## Finding a crystal with a chosen density of states near the Fermi level among films that contain barium

The question is which of 12 films that contain barium has a density of states near the Fermi level of 0.141 states/eV per atom, to within 0.020 states/eV per atom. To answer it, we calculate the density of states near the Fermi level candidate by candidate, using PBE in SIESTA 5.4.2. Each candidate's mean nearest-neighbour distance is known from earlier calculations, as shown in this table:

| candidate | crystal structure | film | mean nearest-neighbour distance (Å) |
|---|---|---|---|
| BaZn2Al2(100) | – | 9 Å, Zn at the surface | 2.80 |
| BaNi2P2(101) | I4/mmm | 7.5 Å | 2.43 |
| Ba4Sr(100) | I4/m | 16.2 Å | 4.10 |
| BaGaCu2(11-20) | R-3m | 6.5 Å | 2.69 |
| BaY2Si3(100) | – | 8 Å, Y at the surface | 2.79 |
| Ba6Pd5Pb4O15(100) | – | 10 Å, Pb at the surface | 2.21 |
| Ba6Sr4Pd5O15(100) | – | 10 Å, Sr at the surface | 2.21 |
| Ba2CuO3(100) | Immm | 7.6 Å | 2.16 |
| BaCaMg4(10-10) | – | 11 Å, Ba at the surface | 3.22 |
| BaSi(001) | Cmcm | 10.4 Å | 2.92 |
| BaAl4(100) | – | 9 Å, Al at the surface | 2.87 |
| BaSr2Si3(100) | – | 8 Å, Sr at the surface | 2.89 |

For films that contain barium, a larger mean nearest-neighbour distance mostly goes with a higher density of states near the Fermi level, as earlier results show. That helps us decide which candidate to try.

We start with BaY2Si3(100). Its density of states near the Fermi level comes out as 1.091 states/eV per atom. The value is above the target. We move to a smaller mean nearest-neighbour distance and pick Ba6Pd5Pb4O15(100), with 2.21 Å, which gives 0.305 states/eV per atom. Too high. So we look for a smaller mean nearest-neighbour distance and choose Ba2CuO3(100), at 2.16 Å. Its result is 0.144 states/eV per atom. This crystal meets the target of 0.141 states/eV per atom, so no more candidates need to be checked. In total the search took three runs.